## Finding the biaxial strain in the (110) plane that gives LiCl (rock salt) the minimum direct gap I want

The aim is to locate the biaxial strain in the (110) plane for which the minimum direct gap of LiCl (rock salt) comes to 6.15 eV within 0.02 eV, using PBEsol in FLEUR. The choice is restricted to 0, +0.8, +1.6 and +2.4 %, since those are the only settings at which runs can be made.

Starting at 0 %, the calculation yields 6.36 eV. The first run used the setting at the very end of the range, and its result was too high, so the search continued with the settings on the only side left, beginning with +0.8 %. It gave 6.26 eV. Following a linear estimate based on the last two runs, the target lies near +1.68 %. The nearest available choice, +1.6 %, gives 6.15 eV. This is close enough to the target of 6.15 eV, and the search ends after three runs.